For CsIn2Ag2As3 (P-4m2), we searched for the biaxial strain in the (001) plane at which the density equals 6.34 g/cm³ to within 0.01 g/cm³, using PBEsol as implemented in VASP. The setting can take only the values -0.75, 0, +0.75 and +1.5 %, and no other values were available for the calculations.

The search begins at 0 %, with a result of 6.38 g/cm³. At this point the value is too high. It is known that stretching a crystal usually lowers its density. Following this, we chose +0.75 %, which gives 6.34 g/cm³. With this, the target of 6.34 g/cm³ is met within the tolerance, and the search is finished after two runs.